This search looked for the strain along [0001] under uniaxial stress that brought the volume per atom of Mg2ZnO3 (P-3m1) to 9.73 Å³, with a tolerance of 0.01 Å³, using PBE in the unnamed plane-wave code. Calculations could be carried out only at -3.6, -2.4, -1.2 and 0 %.

The first run, at 0 %, gave 9.80 Å³.

Because stretching a crystal usually gives it more volume, a result that was too high indicated which side to search next. The workflow ran -1.2 % and obtained 9.73 Å³. This was within the tolerance of the target, and the search ended after two runs.